Which biaxial strain in the (0001) plane gives AlGa3O6 (R3) the wanted band gap

The target was a band gap of 3.033 eV for AlGa3O6 (R3), within 0.030 eV, reached by varying the biaxial strain in the (0001) plane. The calculations used PBE in the unnamed code. Runs were possible only at -2, -1, 0, +1 and +2 %.

At +1 %, the first run gave 2.877 eV.

One run below the target left the direction open, so the next was made at 0 %. It gave 3.044 eV. That met the target of 3.033 eV within the tolerance, which closed the search.